Looking through point defects in crystals that contain antimony for a crystal of the right change in volume per atom

The task is to pick, from 15 point defects in crystals that contain antimony, a crystal whose change in volume per atom is -1.8 %, within 0.2 %. The change in volume per atom is computed with SevenNet-0 in SevenNet, one candidate after another.

Here is the distance to the site's neighbours for each candidate, taken from earlier calculations:

| candidate | crystal structure | defect | mean distance to neighbours (Å) |
|---|---|---|---|
| In5SbAs4 | R3m | 6.67% Fe | 2.33 |
| Mo3Sb7 | Im-3m | Pb-doped, cell of 40 atoms | 3.09 |
| GaAlSb2 | Pm | In-doped, cell of 24 atoms | 2.83 |
| AlGa2Sb3 | I-4m2 | Zn-doped, −1% biaxial strain in the (001) plane, cell of 30 atoms | 2.66 |
| Li3Sb | P6_3/mmc | 16.7% Hg | 2.96 |
| In2Ni3Sb2 | Cm | 16.7% Co | 2.62 |
| In5BiSb4 | Imm2 | 12.5% Se | 2.83 |
| AlGa3Sb4 | Amm2 | As-doped, cell of 32 atoms | 2.55 |
| Al2In3SbAs4 | R3m | Mg-doped, cell of 30 atoms | 2.66 |
| In3Sb2As | Imm2 | Te-doped, +2.25% biaxial strain in the (001) plane, cell of 30 atoms | 2.97 |
| Al4SbAsP2 | P-42m | C-doped, cell of 32 atoms | 2.01 |
| Al5In3Sb8 | Pm | As-doped, cell of 32 atoms | 2.57 |
| AlIn2SbAs2 | P3m1 | Si-doped, cell of 24 atoms | 2.60 |
| AlInSbP | Pmm2 | Si-doped, cell of 32 atoms | 2.49 |
| GaIn2SbAs2 | P3m1 | Si-doped, cell of 24 atoms | 2.60 |

For point defects in crystals that contain antimony, earlier results show that those with a larger distance to the site's neighbours mostly have a larger change in volume per atom. That helps decide which candidate to try next.

1. First up is As-doped AlGa3Sb4, and its change in volume per atom is -1.3 %.
2. This is too high. Going to a smaller distance to the site's neighbours leads to Si-doped AlInSbP, at 2.49 Å, which gives -1.9 %.

This crystal matches the target within tolerance, which ends the search.